Finding the share of Te replaced by S that gives WTe2 (single layer) the wanted lattice parameter b

At which share of Te replaced by S does the lattice parameter b of WTe2 (single layer) reach 6.122 Å, within 0.010 Å? To answer this, we ran PBE calculations in VASP 6.6.1. We only have calculations at 0, 25, 62.5, 87.5 and 100 %, so those are the settings to choose from.

At 25 %, the first result is 6.168 Å. The target is lower than that, but one point isn't enough to know which way to go. A run at 87.5 % gives 5.833 Å. The runs at 25 % and 87.5 % fall on either side of the target, so we pick 62.5 % between them. The result is 6.095 Å. This search has no setting that works. The target of 6.122 Å sits between the results for 25 % and 62.5 %, which are next to each other among the available settings, and neither is close enough. Of the two, 62.5 % comes nearest with 6.095 Å. A linear interpolation gives about 49 % for the target.